Which of these 13 crystals that contain niobium has a formation energy of −0.62 eV/atom, within 0.10 eV/atom? We calculate the formation energy for one candidate at a time, using LDA in VASP. Here is the mean nearest-neighbour distance for each candidate, as found in earlier calculations:

```
candidate,structure,mean nearest-neighbour distance (Å)
Zr2Nb3N5,P-6m2,2.216
SrCaNb2O6,P4/mmm,2.148
TaNbVC3,P3m1,2.145
LuScNb2O8,I-4m2,1.882
TaNb,R-3m,2.814
Nb3Al,Pm-3n,2.641
NbV4Si3,I4/mcm,2.424
Hf2TiNbO8,Pmm2,2.001
TaNbW2S8,P-6m2,2.419
LiNbO3,C2/m,1.962
NbPbO3,cubic perovskite,2.183
ZrTaNbN3,Imm2,2.182
NbSi2,P6/mmm,2.554
```

For crystals that contain niobium, a larger mean nearest-neighbour distance mostly goes with a higher formation energy, as earlier results show. That helps us decide which candidate to try.

First we calculate ZrTaNbN3 and get a formation energy of −1.65 eV/atom.

Too low. So we look for a larger mean nearest-neighbour distance and choose TaNbW2S8, at 2.419 Å. Its result is −1.11 eV/atom.

With a straight line through the last two results, the target should be at a mean nearest-neighbour distance of about 2.634 Å. Nearest to that among the rest is Nb3Al, at 2.641 Å, which gives −0.18 eV/atom.

Following a straight line through the two latest results, we want a mean nearest-neighbour distance near 2.536 Å. NbSi2, with 2.554 Å, is the closest one left. It gives −0.13 eV/atom.

This time the rule of thumb did not work: the result for NbSi2 moved away from the target. Other things besides the mean nearest-neighbour distance matter, and the search goes on. To bring the value down, we go to a crystal with a smaller mean nearest-neighbour distance: NbV4Si3, at 2.424 Å. This gives −0.53 eV/atom.

This crystal matches the target of −0.62 eV/atom, so we are done after five runs.